This search goes through 15 crystals of three elements one at a time, calculating the minimum direct gap with PW91 in ABINIT, until one reaches 5.43 eV within 0.10 eV. Before these calculations, all structures were relaxed with PBEsol. The mean atomic mass is available for all the candidates, as follows.

| candidate | structure | mean atomic mass (u) |
|---|---|---|
| Li7BiO6 | R3 | 25.3 |
| GaAl3N4 | Cm | 25.8 |
| CdSnO3 | R3c | 55.8 |
| Li2Si2O5 | Ccc2 | 16.7 |
| ScGa2N3 | P3m1 | 37.7 |
| ZrHfO4 | P-4m2 | 55.6 |
| Si3Ge3N8 | R3 | 29.6 |
| HfSnS4 | Pmmn | 70.9 |
| Cd2PbTe3 | Imm2 | 135.8 |
| SiGeO4 | Cmmm | 27.5 |
| ZrSO | P4/nmm | 46.4 |
| TiWO5 | Pmc2_1 | 44.5 |
| CsNaSe | P4/nmm | 78.3 |
| ScInO3 | P6_3/mmc | 41.6 |
| Li7NbO6 | R3 | 17.0 |

The choice is steered by earlier results for crystals of three elements, in which mean atomic mass and minimum direct gap mostly move in opposite directions, a higher mean atomic mass going with a smaller minimum direct gap.

Starting with CdSnO3: 0.78 eV. The value falls short, so we pick Li7NbO6, with a lower mean atomic mass of 17.0 u. Result: 4.08 eV. Too low. Moving to a lower mean atomic mass, we try Li2Si2O5 (16.7 u), which gives 5.40 eV. This crystal meets the target of 5.43 eV, so no further candidates need checking.